# Adjusting biaxial strain in the (010) plane to reach a chosen volume per atom in AlNi2As (Pmc2_1)

For AlNi2As (Pmc2_1), the volume per atom depends on the biaxial strain in the (010) plane. Runs with PBE in VASP find the biaxial strain in the (010) plane that gives 13.317 Å³, within 0.010 Å³. The available settings are -3, -2, -1 and 0 %. No other setting can be run.

First run at 0 %. Result: 13.569 Å³. The value is too high. We know that stretching a crystal usually gives it more volume. So we move to -1 %. The result is 13.483 Å³.

A straight line through the last two runs reaches the target at about -2.9 %. The nearest available setting is -3 %. It gives 13.312 Å³. The target 13.317 Å³ is met within the tolerance. The search ends here.